We search 12 crystals of three elements for a band gap of 6.43 eV, within 0.20 eV. Each candidate is calculated in turn with PBE+D3(BJ) in the unnamed code. The volume per atom of each candidate is known from earlier calculations:

```json
[
  {"candidate": "Sn5Se4S6", "structure": "P1", "volume per atom (Å³)": 23.82},
  {"candidate": "GeSb4Te7", "structure": "P-3m1", "volume per atom (Å³)": 30.59},
  {"candidate": "HCCl3", "structure": "Pnma", "volume per atom (Å³)": 20.98},
  {"candidate": "MgBe2S4", "structure": "P-3m1", "volume per atom (Å³)": 15.50},
  {"candidate": "SrTiO3", "structure": "I4/mcm", "volume per atom (Å³)": 11.93},
  {"candidate": "CsTa2S4", "structure": "P-6m2", "volume per atom (Å³)": 21.20},
  {"candidate": "CsSnBr3", "structure": "cubic perovskite", "volume per atom (Å³)": 39.30},
  {"candidate": "H3C2N", "structure": "Cmc2_1", "volume per atom (Å³)": 10.00},
  {"candidate": "CsV3Sb5", "structure": "P6/mmm", "volume per atom (Å³)": 26.01},
  {"candidate": "CaC4O4", "structure": "I4_1/amd", "volume per atom (Å³)": 13.67},
  {"candidate": "KPt4S8", "structure": "P-3m1", "volume per atom (Å³)": 24.64},
  {"candidate": "SnAs2Se2", "structure": "P-3m1", "volume per atom (Å³)": 28.45}
]
```

Earlier results for crystals of three elements show that those with a larger volume per atom mostly have a smaller band gap. This guides the choice. First candidate: HCCl3. Result: 4.73 eV. The result falls short of the target. We move to CaC4O4, with a smaller volume per atom of 13.67 Å³, and get 3.79 eV. Contrary to the rule of thumb, the result for CaC4O4 moved away from the target. The volume per atom is not the only factor here. We go on. To bring the value up, a crystal with a smaller volume per atom is chosen. This is H3C2N (10.00 Å³), which gives 6.43 eV. This crystal is the one that was looked for.